## Search over biaxial strain in the (110) plane for the volume per atom of Mg2ZnCdSe4 (P4/mmm)

For Mg2ZnCdSe4 (P4/mmm), the biaxial strain in the (110) plane is sought at which the volume per atom equals 21.28 Å³ to within 0.03 Å³. The runs are done with SevenNet-0 in SevenNet 0.13.0. Runs are available only at -2.25, -1.5, -0.75 and 0 %.

The search starts at 0 %, which gives 21.48 Å³. So far the value was too high. The next setting, -0.75 %, lies on the side indicated by the fact that stretching a crystal usually gives it more volume. Its result was 21.29 Å³. After two runs, the setting -0.75 % gives 21.29 Å³, which meets the target of 21.28 Å³.